The 13 candidates are crystals that contain cadmium, and the aim is an effective electron mass of 0.07 mₑ within 0.01 mₑ. Calculations use r2SCAN in VASP, one candidate per run. Values of minimum direct gap from earlier calculations are given for each candidate in the table below.

| candidate | structure | minimum direct gap (eV) |
|---|---|---|
| Zn2CdTe3 | C222_1 | 1.508 |
| Mg2ZnCd3Te6 | C222 | 1.802 |
| AlCd2AgSe4 | I-42m | 1.292 |
| CdSnO2 | Pmn2_1 | 1.064 |
| Zn2CdHgS4 | Cm | 1.287 |
| ZnCd7Se8 | P3m1 | 1.094 |
| Zn5CdS6 | P3m1 | 2.133 |
| MgZnCd4S6 | P3m1 | 1.884 |
| Zn2Cd3HgS6 | Cm | 1.353 |
| AlCdS2Cl | P2/m | 2.062 |
| ZnCdHg2Te4 | Pmm2 | 0.352 |
| SrCaCd4As4 | C2/m | 0.684 |
| ZnCd2S3 | I-4m2 | 1.763 |

Previous results for crystals that contain cadmium indicate that a larger minimum direct gap mostly comes with a larger effective electron mass. Candidates were chosen with this in mind.

The first candidate is Mg2ZnCd3Te6, with an effective electron mass of 0.14 mₑ. To bring the result down, Zn2CdHgS4 is calculated next, with a smaller minimum direct gap of 1.287 eV. It gives 0.15 mₑ. For Zn2CdHgS4, the result went the wrong way, contrary to expectation from the minimum direct gap. Other factors evidently play a part. The search is continued. Since the last value exceeds the target, a candidate with a smaller minimum direct gap is chosen. ZnCdHg2Te4 (0.352 eV) gives 0.03 mₑ. A straight line through the last two results puts the target at a minimum direct gap of about 0.664 eV. Of those left, SrCaCd4As4 comes nearest (0.684 eV) and gives 0.07 mₑ. The crystal sought has been found.